To identify the thickness of a hydrogen-capped film with (001) faces giving a band gap of 1.341 eV (tolerance 0.060 eV) for Si (diamond), we performed PBE calculations in Quantum ESPRESSO at several settings. Runs are available at 5.5, 9.6, 13.7 and 17.8 Å and at no other settings.

At 13.7 Å, the calculated value is 1.034 eV.

The value is too low. A further run at 17.8 Å was needed to determine the direction of the trend, and gives 0.914 eV.

The last step went in the wrong direction, so the next run was made on the other side, at 9.6 Å. It gives 1.320 eV.

With the target of 1.341 eV now matched within the tolerance, the search ends after three runs.

The runs discussed in this section are tabulated below in order of execution.

| thickness (Å) | band gap (eV) |
|---|---|
| 13.7 | 1.034 |
| 17.8 | 0.914 |
| 9.6 | 1.320 |